The task is to find, among 10 crystals that contain tin, one with an effective electron mass of 0.315 mₑ (within 0.020 mₑ). Candidates are calculated one by one using r2SCAN in VASP. The crystal structures were relaxed beforehand with PBE. We have the minimum direct gap for all candidates from earlier calculations. They are listed here.

```
candidate   structure  minimum direct gap (eV)
SnSiO4           Ima2                      2.9
TiSnPb2O6        I4mm                      2.6
Sn2Pb3SeS4         Cm                      0.3
Ti2SnO6          C222                      3.9
HfGe2SnO6      P4/mmm                      1.9
SiGeSnN4           Pm                      1.9
GeSnTeS            Cm                      0.6
BaZr2SnO6        Pmm2                      3.5
SnPTe3         P2_1/c                      0.8
Hf2SiSnO8       I-4m2                      3.9
```

In earlier results for crystals that contain tin, the effective electron mass was mostly larger where the minimum direct gap was larger. This helps decide which candidate to try.

1. First up is Hf2SiSnO8, with an effective electron mass of 0.576 mₑ.
2. The last result sits above the target. Next comes SnSiO4, with its smaller minimum direct gap of 2.9 eV, and it gives 0.746 mₑ.
3. The rule of thumb fails for SnSiO4, whose result moved away from the target. The minimum direct gap is clearly not the whole story. Since the result is too high, we turn to HfGe2SnO6, which has a smaller minimum direct gap (1.9 eV). It gives 0.311 mₑ.

That fits the target of 0.315 mₑ. The crystal is found after three runs.